# Screening crystals that contain bromine for a target elastic constant C12

In this section, 14 crystals that contain bromine were searched for one with an elastic constant C12 of 38 GPa to within 2 GPa. The runs were made one after another with PET-OMat-S in UPET. The formation energy of each candidate was known from earlier calculations and is listed in the following table.

```
candidate                   formation energy (eV/atom)
NaYBr2Cl2 (R3m)                                -2.0267
Ca3AsBr3 (Pm-3m)                               -1.8713
K3BaSe2Br (P4/mmm)                             -1.4780
RbGeBr3 (cubic perovskite)                     -1.1964
AlCuBrN (R3m)                                   0.0251
Li5BrCl4 (I4/mmm)                              -1.8949
Cu2IBr (R3m)                                   -0.2884
RbTaBr3 (P6_3/mmc)                             -1.0195
Cs2MgPbBr6 (P4/mmm)                            -1.5733
CsCdBr3 (cubic perovskite)                     -1.3793
RbPbBr3 (cubic perovskite)                     -1.3768
Mg4CBr4 (I4/mmm)                               -0.7482
Cs2CdPbBr2Cl4 (P4/mmm)                         -1.5822
MgCuSbBr (P4/mmm)                              -0.2256
```

Earlier results for crystals that contain bromine had shown that those with a higher formation energy mostly had a higher elastic constant C12, and this guided the choice.

A first calculation, for Cs2MgPbBr6, gave an elastic constant C12 of 8 GPa. As the value was below the target, Mg4CBr4 was calculated next, having a higher formation energy, -0.7482 eV/atom. It gave 80 GPa. A straight line through the last two results put the target at a formation energy of about -1.2295 eV/atom. Of the candidates left, RbGeBr3 came nearest, at -1.1964 eV/atom, and it gave 10 GPa. By a linear estimate through the last two results, the target lay at a formation energy of about -1.0171 eV/atom. Of those not yet calculated, RbTaBr3, at -1.0195 eV/atom, came closest. It gave 17 GPa. The search concluded after four runs without identifying the crystal. The interval from -1.0195 eV/atom to -0.7482 eV/atom was where its formation energy should have fallen, as judged from the results and the rule that had directed the search. None of the untried candidates had a value in that range. The closest value recorded was 17 GPa, belonging to RbTaBr3.